## Dependence of the maximum zone-centre phonon frequency without LO shift of Re (hcp) on biaxial strain in the (11-20) plane

The question addressed here is at which biaxial strain in the (11-20) plane the maximum zone-centre phonon frequency without LO shift of Re (hcp) reaches 237 cm⁻¹, within 1 cm⁻¹. It is answered by EAM calculations in LAMMPS. The available runs are restricted to 0, +1, +2 and +3 %, and no intermediate settings can be computed.

The search begins at 0 %, where the value is 249 cm⁻¹. The search began at an extreme of the available settings. The value obtained there was too high, which leaves only settings on one side. Of these, +2 % is taken next and gives 237 cm⁻¹. Since this is within the tolerance, the search terminates here, having required two runs.